The task was to find the pressure at which the lattice parameter a of SiSbAsO7 (P6_3) reached 5.0293 Å, within 0.0200 Å. This was determined with PBE calculations in VASP 6.6.1. The available runs covered 0, 5, 10 and 20 GPa, and nothing in between or beyond.

The starting point was 10 GPa. The result was 4.8012 Å. The last result was too low. The next setting, 0 GPa, was chosen on the side indicated by the fact that pressure usually shortens the lattice parameters. It gave 5.0228 Å. This was within the tolerance, and the search ended after two runs.